**Finding the biaxial strain in the (001) plane at which Pd (fcc) reaches a wanted volume per atom**

For Pd (fcc), we ask which biaxial strain in the (001) plane gives a volume per atom of 14.471 Å³, with a tolerance of 0.007 Å³, and answer it with PET-OMAD-S runs in UPET 0.3.1. Runs can be performed at -2, -1, 0, +1 and +2 %, but not at any intermediate setting.

Starting at 0 %, we obtain 14.536 Å³.

The result so far is too high. Since stretching a crystal usually gives it more volume, we move to -2 %, which gives 14.467 Å³.

That result meets the target of 14.471 Å³ within the tolerance, and we stop after two runs.

By interpolation, the setting for exactly 14.471 Å³ is close to -1.88 %.